For Zn3GaInO6 (R3m), I look for the pressure at which the minimum direct gap comes to 1.10 eV, within 0.01 eV, using PBE in Quantum ESPRESSO. Keep in mind that the setup allows 0, 5, 10 and 15 GPa and nothing else.

I start at 0 GPa and get 1.01 eV. A value below the target came from the very first run, which used an extreme setting. Only the settings on the opposite side are left, and 5 GPa is tried next, giving 1.10 eV. It falls within the tolerance, which ends the search after two runs.